# Si3SnO8 (C2): finding the share of Si replaced by Ge that gives the wanted electronic permittivity

At what share of Si replaced by Ge does Si3SnO8 (C2) get an electronic permittivity of 3.094, within 0.040? Calculations with PBEsol in the unnamed plane-wave code answer that. The available runs are at 0, 33.3, 66.7 and 100 %, and computing at any other setting was not possible.

I began at 66.7 % and got 2.966. To see which way to go from a value that is too low, a second run at 0 % is needed. It gives 2.542.

The last two results, joined by a straight line, hit the target at roughly 87 %. So next is 100 %, giving 3.186. Neither 66.7 % nor 100 % gets within tolerance, although 3.094 lies between their results and no setting sits between them. Best of the two is 100 % with 3.186. Linear interpolation suggests the target corresponds to about 86 %.